### Finding the biaxial strain in the (100) plane that gives CsRbCl8 (Pc) a desired strain normal to the plane

The question addressed here is at which biaxial strain in the (100) plane the strain normal to the plane of CsRbCl8 (Pc) reaches 1.526 %, within 0.200 %, and it is answered by PBE calculations in CP2K. Calculations are available only at -1.5, -0.75, +0.75 and +1.5 %, so the answer can be given only in terms of these settings.

A first calculation at +0.75 % gives a value of -0.742 %. The present value is too low. Given that a crystal that is stretched in a plane usually gets thinner across it, the appropriate step is towards -0.75 %, and the run at that setting returned 1.541 %. No further calculation is required, as this result already lies within the tolerance. Between the runs already made, the value of exactly 1.526 % would be reached at roughly -0.740 %, according to an interpolation.